# A crystal with a chosen minimum direct gap from among crystals of two elements

The task is to find one of 12 crystals of two elements whose minimum direct gap is 1.94 eV, within 0.20 eV. The minimum direct gap is obtained from calculations with B3LYP in VASP, made for a single candidate at a time. Before these calculations were made, the structures had been relaxed with a different method, PBEsol. What is known in advance is the mean atomic mass of each candidate, set out below.

```
candidate           mean atomic mass (u)
BeSe (zinc blende)                  44.0
TiO2 (P3_121)                       26.6
Si3N4 (P6_3/m)                      20.0
GaSb (zinc blende)                  95.7
TiO2 (P4_2/nmc)                     26.6
PbTe (P6_3/mmc)                    167.4
GeO2 (rutile)                       34.9
CaBr2 (Pnnm)                        66.6
SiO2 (P6_222)                       20.0
Ge3N4 (P6_3/m)                      39.1
Si2Sn (P3m1)                        58.3
GaSb (wurtzite)                     95.7
```

Earlier results for crystals of two elements show that those with a higher mean atomic mass mostly have a smaller minimum direct gap. This guides the choice among the candidates.

We begin with TiO2 (P4_2/nmc), for which the calculation gives 4.27 eV. The value is above the target, and the next candidate is therefore CaBr2, whose mean atomic mass of 66.6 u is higher. Its result is 6.28 eV. With CaBr2 the result moves away from the target rather than towards it. The mean atomic mass is thus not all that matters, though it still guides the further search. To bring the result down, a crystal with a higher mean atomic mass is chosen, namely PbTe at 167.4 u, and it yields 1.99 eV. With this value inside the tolerance, the crystal in question has been found.